The question here is at which strain along [100] under uniaxial stress the density of SnPb2SeS2 (Imm2) reaches 7.202 g/cm³, within 0.005 g/cm³. We answer it with PBEsol calculations in GPAW 26.7.0. We were able to run the calculations at -2, -1, 0, +1 and +2 %, and at no other settings.

A first calculation at 0 % gives a value of 7.254 g/cm³.

With the value too high, the choice of the next setting follows from the fact that stretching a crystal usually lowers its density. Accordingly, +2 % is tried next, and it yields 7.205 g/cm³. Since this matches the target of 7.202 g/cm³ within the tolerance, no further runs are needed.